## Crystals of space group Pmma: selection of a crystal with a given Sommerfeld coefficient

Among 9 crystals of space group Pmma, a crystal with a Sommerfeld coefficient of 3.297 mJ/(K²·mol of atoms) ± 0.100 mJ/(K²·mol of atoms) is sought. Candidates are calculated one after another using w2dynamics at the PBEsol+DMFT level. The crystal structures used here had previously been relaxed with PBEsol. The DMFT results are for the paramagnetic state at 600 K.

The quasiparticle mass enhancement of each candidate is known from earlier calculations and is listed below.

```
candidate  mass enhancement
ZrTaV4                 1.20
CoW                    1.24
TiCu                   1.28
RuMo                   1.15
TiIr                   1.11
RuW                    1.07
TiPd                   1.27
CoPd                   4.91
Ni2PtRu3               1.36
```

Earlier results for crystals of space group Pmma show that those with a larger quasiparticle mass enhancement mostly have a larger Sommerfeld coefficient. This is used to guide the choice of candidates.

ZrTaV4 was calculated first and yielded 5.264 mJ/(K²·mol of atoms).

Since the value was above the target, RuW was tried next, with a smaller quasiparticle mass enhancement of 1.07. The result was 2.473 mJ/(K²·mol of atoms).

Being below the target, the result points to a larger quasiparticle mass enhancement. For RuMo (quasiparticle mass enhancement 1.15), the calculation gave 3.254 mJ/(K²·mol of atoms).

This crystal reproduces 3.297 mJ/(K²·mol of atoms) within the tolerance and is therefore the one that was looked for.